Which biaxial strain in the (0001) plane brings the phonon-limited hole mobility at 300 K in the strained plane of CaAlSiH (P3m1) to 324.2 cm²/(V s)? We accept anything within 5.0 cm²/(V s). To find out, we run PBEsol in Quantum ESPRESSO. Mobilities combine HSE06 bands (VASP) with GGA electron–phonon couplings (Quantum ESPRESSO). The catch is that runs exist for -3, -2, -1 and 0 % and for nothing in between.

Start with -1 %. The value comes out at 400.4 cm²/(V s). The value is above the target. We do not yet know the direction, so the next run is at -2 %. That gives 373.2 cm²/(V s). Draw a straight line through the last two runs. It hits the target at about -3.8 %. The nearest setting we can use is -3 %, and it gives 327.1 cm²/(V s). This is close enough to 324.2 cm²/(V s). We are done, after three runs.